This problem asks for the biaxial strain in the (0001) plane that brings the Fermi velocity of Co2CuAg (R3m) to 4.45 ×10⁵ m/s, within 0.02 ×10⁵ m/s. Each run is a PBEsol calculation in VASP 6.6.1. Runs are possible at -1, 0, +1 and +2 %, and at no intermediate or other setting.

The search begins at 0 %, where the result is 4.70 ×10⁵ m/s. The value is too high, and with only one run the direction is undetermined. The second run, at −1 %, gives 4.77 ×10⁵ m/s. The last step took the result further from the target, so the search turns to +2 %, on the other side. It gives 4.45 ×10⁵ m/s. This result is acceptable within the tolerance, which ends the search.

For reference, all runs are collected in the following table in the sequence in which they were made.

| strain (%) | mean Fermi velocity (×10⁵ m/s) |
|---|---|
| 0 | 4.70 |
| −1 | 4.77 |
| 2 | 4.45 |